This search varies the pressure for NaN3 (R-3m). The target minimum direct gap is 4.73 eV, within 0.02 eV. Each run is a calculation with r2SCAN in VASP 6.6.1. The choice of setting is limited to 0, 2.5, 5, 7.5 and 10 GPa.

The search starts at 0 GPa. The result is 4.87 eV. Run 1 was at an end of the available range. The value was too high. The search continues on the one remaining side. Setting 5 GPa gives 4.68 eV.

The target falls between the runs at 0 GPa and 5 GPa. The run at 2.5 GPa lies between them. It gives 4.77 eV. The target 4.73 eV falls between two neighbouring settings, 2.5 GPa and 5 GPa. Neither result is within the tolerance. The search stops here. The nearest result comes from 2.5 GPa and is 4.77 eV. Interpolating linearly, the target would be reached at about 3.6 GPa.